The question is at which strain along [001] under uniaxial stress the minimum direct gap of Al3GaAs2P2 (Pm) comes to 1.179 eV, within 0.005 eV. It was answered by calculations with PBEsol using VASP. Calculations can be performed only at the following settings: 0, +0.8, +1.6 and +2.4 %.

The calculation at +2.4 %, the first of the series, gave 1.099 eV. Since the first run, at the outermost setting, gave too low a value, only one direction was left open. Accordingly, +1.6 % was examined next, and 1.141 eV was obtained.

According to a straight line through the two latest results, the target lies at about +0.88 %. At +0.8 %, the nearest possible setting, 1.177 eV was obtained. This result is within the tolerance, so the search was concluded.